MgZnF4 (Cmmm): vary strain along [010] under uniaxial stress until the density is 4.307 g/cm³ (tolerance 0.004 g/cm³). Calculated with LDA using GPAW. Runs are available only at -1.6, -0.8, 0, +0.8 and +1.6 %.

Run 1, at 0 %: 4.285 g/cm³. Because stretching a crystal usually lowers its density, a value that is too low calls for a step toward −0.8 %. Run at −0.8 %: 4.306 g/cm³. The result is close enough to 4.307 g/cm³. Search ends.